Zr3SiO8 (P-43m): vary strain along [110] under uniaxial stress until the minimum direct gap is 3.955 eV (tolerance 0.010 eV). Calculated with PBE using Quantum ESPRESSO. Input structures: relaxed with r2SCAN. Runs are available only at 0, +1.2, +2.4 and +3.6 %.

Initial setting +1.2 %, result 3.859 eV. To see which way to go from a value that is too low, run at +2.4 %. It gives 3.767 eV. Estimate by straight line: -0.1 %. Next run at 0 %: 3.958 eV. That meets the tolerance. No further runs needed.

The runs so far are listed below in chronological order.

```
strain (%)  minimum direct gap (eV)
1.2                           3.859
2.4                           3.767
0                             3.958
```